Our question: among 11 crystals of space group Fm-3m, which one has a density of 4.0 g/cm³, to within 0.3 g/cm³? Each candidate is calculated separately with PET-OMat-S in UPET.

For every candidate, the mean atomic mass is already known. The table lists it.

```
candidate  mean atomic mass (u)
CrW3                     150.88
TaMo3                    117.20
Fe3Pb                     93.68
Ti2SnPbO6                 51.76
Ti6AlTlN2                 54.66
AlFe6SbN2                 51.18
Ba2CoWO6                  61.34
K2NiF6                    27.88
SrSnBi2O6                 72.03
Sc6TlSnB2                 61.44
Ba2ZrHfO6                 64.04
```

When we look at earlier results for crystals of space group Fm-3m, a higher mean atomic mass tends to go with a higher density. That gives us a sensible way to choose.

First up is CrW3, for which we obtain 16.6 g/cm³. Too high. The next candidate should have a lower mean atomic mass, so we take K2NiF6, at 27.88 u, and get 3.0 g/cm³. From a linear estimate through the last two points, the target lay near a mean atomic mass of 36.92 u. The nearest candidate left was AlFe6SbN2, with 51.18 u. Its result was 7.8 g/cm³. The search is now finished, and it has not found the crystal we were after. From the rule behind the search and the values computed so far, the mean atomic mass should fall between 27.88 u and 51.18 u. Checking the remaining candidates shows that none of them is in this range. The nearest result came from K2NiF6, at 3.0 g/cm³.